The aim is the strain along [111] under uniaxial stress giving SiSn (zinc blende) a volume per atom of 28.534 Å³, within 0.030 Å³, found by revPBE calculations in ABINIT. The computed data cover only the settings -1, 0, +1 and +2 %.

At -1 % the result is 28.325 Å³. The value so far is too low. Since stretching a crystal usually gives it more volume, the next run uses 0 %, which gives 28.514 Å³. The target is reached at 0 %, with 28.514 Å³, after two runs.